### Tuning the band gap of Ta3NbO10 (Pm) by strain along [010] under uniaxial stress

We run VASP with PBE at several values of the strain along [010] under uniaxial stress until the band gap of Ta3NbO10 (Pm) lies within 0.020 eV of 1.787 eV. The setup permits runs at -1, -0.5, 0, +0.5 and +1 %. No intermediate or further settings enter the calculation.

We start at +0.5 % and obtain 1.658 eV. This is too low, and one run does not show which way to go, so we make a second run at -0.5 %. It gives 1.933 eV. From a linear estimate through the last two points, the target lies at about +0.03 %. At the nearest setting, 0 %, we find 1.776 eV. That meets the tolerance, so no further run is needed.